Which of 12 crystals of space group P3m1 has an elastic constant C12 of 180 GPa within 4 GPa? Candidates are calculated one after the other with PET-MAD-S 1.6 in UPET.

Values of volume per atom for each candidate, from earlier calculations, are listed below.

```
candidate,volume per atom (Å³)
InTlN2,16.535
Al2Ga4As3N3,16.285
Al5In3Sb8,31.467
Si5Ge6Sn,22.529
Ti3Nb3Al2C4,12.974
ScAlBiN3,11.961
CdSiAs2,24.914
NbVBC,10.515
CuPdSnSb,19.696
Si3Sn4C,24.706
Si7Ge2Sn7,26.617
CdSiSb2,31.103
```

In earlier results for crystals of space group P3m1, volume per atom and elastic constant C12 mostly change in opposite directions. Candidates are chosen accordingly. The search starts with Al5In3Sb8, which gives 34 GPa. Too low. Moving to a smaller volume per atom, the next run is NbVBC (volume per atom 10.515 Å³), with a result of 179 GPa. The crystal therefore matches the target, and no further candidates are needed.